Among 11 crystals of space group Imm2, I searched for one with a shear modulus within 1.0 GPa of 35.6 GPa, calculating the candidates one at a time with PBE in CP2K 2026.2.

Values of the formation energy from earlier calculations are available for all candidates. They are listed here.

```
candidate   formation energy (eV/atom)
Al3SbAs2                       -0.3827
Al3AsP2                        -0.6006
Cd2HgSeS2                      -0.5178
Si3GeSn2                        0.1518
Ge9Pb                           0.0697
GaIn2Sb2As                     -0.1624
TiMoN2                         -1.0921
Al2GaAsP2                      -0.5447
AlGaInP3                       -0.4318
Al2GaSb2As                     -0.2513
GaIn2AsP2                      -0.2955
```

For crystals of space group Imm2, earlier results indicate that a higher formation energy mostly goes with a smaller value of shear modulus, and I chose the candidates with this in mind.

A first run for GaIn2Sb2As gives 23.1 GPa. That is too low, so I turned next to a crystal with a lower formation energy: Al2GaSb2As, whose formation energy is -0.2513 eV/atom. It gives 32.5 GPa. The linear estimate from the last two results is a formation energy of about -0.2806 eV/atom. Among the remaining crystals, GaIn2AsP2 with -0.2955 eV/atom is nearest, and its result is 33.9 GPa. Too low, so I looked for a lower formation energy and took Al3SbAs2 (-0.3827 eV/atom). The result is 36.5 GPa. I therefore take this crystal as the answer to the search, after four runs in total.